# Screening bismuth-doped crystals by maximum gap near the Fermi level

The aim is to find, among 10 bismuth-doped crystals, a crystal whose maximum gap near the Fermi level is 1.07 eV within 0.07 eV. We use HSE06 in the unnamed code and calculate one candidate at a time. For each candidate the change in volume per atom is already known from earlier calculations:

| candidate | crystal structure | defect | change in volume (%) |
|---|---|---|---|
| BaYAgTe3 | Cmcm | Bi-doped, cell of 36 atoms | -0.1 |
| Hf2CN4 | P-3m1 | Bi-doped, cell of 28 atoms | 2.4 |
| In2S3 | R-3c | Bi-doped, cell of 40 atoms | 1.5 |
| AuSbTe | C2/c | Bi-doped, cell of 36 atoms | -0.8 |
| ZnTe | wurtzite | Bi-doped, cell of 36 atoms | 2.7 |
| Al2O3 | R-3c | Bi-doped, cell of 70 atoms | 3.1 |
| Ga4CdSb4Se | R3m | Bi-doped, cell of 40 atoms | 1.2 |
| ZnS | wurtzite | Bi-doped, cell of 36 atoms | 3.0 |
| Cu2HgSiTe4 | I-42m | Bi-doped, cell of 32 atoms | 0.5 |
| ZnAg2SiTe4 | I-4 | Bi-doped, cell of 40 atoms | 2.4 |

Earlier work on bismuth-doped crystals shows that their maximum gaps near the Fermi level mostly grow with their changes in volume per atom, so the change in volume per atom of a candidate is a fair guide to its maximum gap near the Fermi level. First we calculate Bi-doped AuSbTe and obtain 0.28 eV. This is too low, so we go to a crystal with a larger change in volume per atom: Bi-doped BaYAgTe3, whose change in volume per atom is -0.1 %. It gives 1.05 eV. So this is the crystal that matches the target of 1.07 eV, and the search ends.